For Cs2CdS2O6 (R-3m), the minimum direct gap is to be brought to 5.228 eV, within 0.020 eV, by choosing the pressure. Calculations with HSE06@PBE in GPAW 26.7.0 at different settings settle the question. Before these calculations, the structures were relaxed with PBEsol, which is not the method used for the values themselves. Calculations are available only at 0, 1.5, 3 and 6 GPa, so the answer has to be chosen from among these settings.

We begin at 6 GPa and obtain 5.541 eV. We started at one end of the available settings, and the value there is too high. Only the settings on the opposite side can help, so the next run uses 3 GPa and yields 5.364 eV. Drawing a straight line through the last two results, we expect the target near 0.7 GPa. We therefore run at 0 GPa, the closest available setting, and obtain 5.187 eV. The results at 0 GPa and 3 GPa lie on either side of the target. A run at 1.5 GPa, between these settings, gives 5.271 eV. The target of 5.228 eV lies between the results for 0 GPa and 1.5 GPa, which are neighbouring settings, yet neither result is within the tolerance. The closer of the two is 0 GPa, with 5.187 eV, and a straight line between the two results reaches the target at about 0.7 GPa.

In order of execution, the runs just described are summarised below.

```json
[
  {"pressure (GPa)": 6, "minimum direct gap (eV)": 5.541},
  {"pressure (GPa)": 3, "minimum direct gap (eV)": 5.364},
  {"pressure (GPa)": 0, "minimum direct gap (eV)": 5.187},
  {"pressure (GPa)": 1.5, "minimum direct gap (eV)": 5.271}
]
```